At what biaxial strain in the (001) plane does IrGe (Pnma) reach a volume per atom of 16.01 Å³, to within 0.01 Å³? Calculations with PET-OMat-S in UPET 0.3.1 answer this. Only the settings -1, -0.5, 0, +0.5 and +1 % are available for runs.

At +1 %, the first value obtained is 16.16 Å³.

So far the result is too high, and we know that stretching a crystal usually gives it more volume. That points to 0 % as the next setting. It gives 16.01 Å³. The result lies within the tolerance, which ends the search after two runs.